Our goal here is a band gap of 0.4 eV for Ga2In2Se3S (P3m1), within 0.1 eV. We vary the biaxial strain in the (0001) plane and calculate each setting with r2SCAN in GPAW. We take the crystal structures as relaxed beforehand with PBE+D3(BJ), and compute everything here on top of them. Here the calculations cover 0, +1.5, +3 and +4.5 % and no other settings.

Running first at 0 %, we get 1.0 eV.

Starting at an end of the range, we get a value that is too high. That leaves one direction to search in. +3 % comes next and gives 0.4 eV. We now hit 0.4 eV within the tolerance, which finishes the search after two runs.